**Tuning the share of In replaced by Sc to reach a chosen lattice parameter a for InN (zinc blende)**

For InN (zinc blende), the question was which share of In replaced by Sc would bring the lattice parameter a to 4.95 Å, within 0.01 Å. Runs with PBEsol in VASP were made to settle it. Runs could be carried out only at 0, 25, 50, 75 and 100 %, so the search was restricted to these settings.

A first run was made at 50 %. It gave 4.92 Å. The value was too low. Since one run could not tell us the direction, we tried 25 % next and obtained 4.95 Å. With the result inside the tolerance around the target of 4.95 Å, the search finished after two runs.